We search for the share of Ti replaced by Sn at which the volume per atom of TiO2 (P6_3/mmc) reaches 28.74 Å³ within 0.30 Å³, using MACE-MPA-0 calculations in MACE 0.3.16. The available settings are limited to 0, 25, 50, 75 and 100 %.

We start at 50 % and obtain 27.42 Å³. This is too low, and a single run does not show which way to go, so we add a run at 25 %. It gives 26.10 Å³. A linear estimate from the last two runs places the target near 75 %. We run the closest available setting, 75 %, and obtain 28.71 Å³. This satisfies the tolerance, and the search concludes.